Using PBE+D3(BJ) in VASP, I calculate the work function of one candidate at a time until one of 9 sheets that contain iron reaches 4.850 eV, within 0.100 eV. Earlier calculations give the mean nearest-neighbour distance of each candidate, listed in the table below.

| candidate | form | mean nearest-neighbour distance (Å) |
|---|---|---|
| NbFeSe4 | single layer | 2.44 |
| Fe2TeSe | 2 layers | 2.43 |
| FeTe | 3 layers | 2.55 |
| NbFeTe3 | single layer | 2.66 |
| FeS | single layer | 2.16 |
| Mn2FeO6 | single layer | 1.90 |
| FeCoO4 | 2 layers | 1.88 |
| FeRuTeC | 2 layers | 2.18 |
| Ca2FeClO3 | 2 layers | 2.18 |

Earlier results on sheets that contain iron link a larger mean nearest-neighbour distance to a smaller work function in most cases, and I rely on that when picking candidates.

I begin the search with Fe2TeSe and obtain a work function of 4.738 eV. That is too low, so I turn to a crystal with a smaller mean nearest-neighbour distance: FeRuTeC, whose mean nearest-neighbour distance is 2.18 Å. It gives 4.154 eV. Contrary to the rule of thumb, FeRuTeC takes the value further from the target. Evidently the mean nearest-neighbour distance does not decide everything, and I continue. Since the value is too low, I choose a crystal with a smaller mean nearest-neighbour distance, namely Mn2FeO6 at 1.90 Å. Its result is 7.251 eV. The linear estimate from the last two results is a mean nearest-neighbour distance of about 2.12 Å. Among the remaining crystals, FeS with 2.16 Å is nearest, and its result is 4.786 eV. That matches the target of 4.850 eV, and I stop after four runs.